At which thickness of a film with (11-20) faces does the density of states near the Fermi level of LaYAl6 (P-6m2) reach 0.51 states/eV per atom, within 0.01 states/eV per atom? Calculations with r2SCAN in the unnamed code answer this. The crystal structures were relaxed beforehand with PBEsol. The accessible settings are limited to 6.4, 9.6, 12.9 and 16.1 Å.

Starting at 12.9 Å gives 0.43 states/eV per atom. This is too low, and one run does not show which way to go, so a second run follows at 6.4 Å. It gives 0.69 states/eV per atom.

The results at 6.4 Å and 12.9 Å bracket the target. A run at 9.6 Å, between them, gives 0.52 states/eV per atom. This meets the target within the tolerance, and no further runs are needed.

The following table collects each run described, in chronological order.

```
thickness (Å),DOS within 0.2 eV of the Fermi level (states/eV per atom)
12.9,0.43
6.4,0.69
9.6,0.52
```